A target shear modulus among crystals that contain aluminium

Calculations with PET-OMat-S in UPET are made, candidate by candidate, to find which of 14 crystals that contain aluminium reaches a shear modulus of 53.8 GPa within 2.0 GPa. Values of formation energy from earlier calculations are available for all candidates. They are given below.

| candidate | formation energy (eV/atom) |
|---|---|
| Al3AgAsPTe2 (I2_12_12_1) | -0.418 |
| Al4Ni2AgRh (P4/mmm) | -0.548 |
| Al5In3P8 (Cm) | -0.468 |
| Cr4AlS8 (F-43m) | -0.760 |
| La3AlGe (Pm-3m) | -0.106 |
| LaAlGa (P-6m2) | -0.604 |
| Al6Cu2Pt (P-3m1) | -0.421 |
| YAlGaN3 (Cm) | -1.159 |
| Al4Sb3As (Pm-3m) | 0.049 |
| AlGaInN3 (P2_1) | -0.638 |
| Al3InCu2 (Fmm2) | -0.055 |
| Al8SbAs7 (Pmm2) | -0.426 |
| AlGa3Sb2As2 (Fmm2) | -0.227 |
| Al6GaIn (Immm) | 0.093 |

For crystals that contain aluminium, earlier results indicate that the shear modulus is mostly lower where the formation energy is higher. Candidates are chosen accordingly.

The first candidate is AlGa3Sb2As2, with a calculated shear modulus of 33.2 GPa. A lower formation energy is sought because the last value is too low. The candidate Al4Ni2AgRh (-0.548 eV/atom) is taken and gives 46.2 GPa. A straight line through the last two results puts the target at a formation energy of about -0.736 eV/atom. Of the remaining candidates, Cr4AlS8 comes nearest (-0.760 eV/atom) and gives 52.4 GPa. This result is close enough to 53.8 GPa, and the crystal is taken as the one sought. In total, three runs were made.